Goal: a mean nearest-neighbour distance of 1.9871 Å, within 0.0400 Å, among 9 crystals that contain yttrium. One candidate per run, calculated with rSCAN in VASP. The mean atomic mass is available for all candidates beforehand:

| candidate | structure | mean atomic mass (u) |
|---|---|---|
| YB2 | P6/mmm | 36.84 |
| Cs2NaYBr6 | Fm-3m | 85.71 |
| YSi2 | P6/mmm | 48.36 |
| YSc6InN8 | C2/m | 36.59 |
| YNi5 | P6/mmm | 63.73 |
| YGa2N3 | P-3m1 | 45.06 |
| YAlO3 | cubic perovskite | 32.78 |
| YHO2 | Pnma | 30.48 |
| YPt3 | Cu3Au type | 168.54 |

Earlier results for crystals that contain yttrium indicate that those with a higher mean atomic mass mostly have a larger mean nearest-neighbour distance, and the search uses this. Run 1: YNi5, giving 2.4658 Å. The result lies above the target, so the search moves to a lower mean atomic mass. YAlO3, at 32.78 u, gives 1.9893 Å. The search stops here, since this crystal matches 1.9871 Å.